Target: a volume per atom of 10.55 Å³ for NbAlO4 (P2_12_12), within 0.01 Å³. The setting varied is biaxial strain in the (100) plane, and each run is carried out with optPBE-vdW in VASP. No intermediate settings are available, as runs are limited to -1, -0.5, 0, +0.5 and +1 %.

The first run, at 0 %, gives 10.45 Å³.

Because stretching a crystal usually gives it more volume and the current value is too low, the workflow selects +1 % as the next setting. It returns 10.55 Å³.

This lies within the tolerance, so the search ends.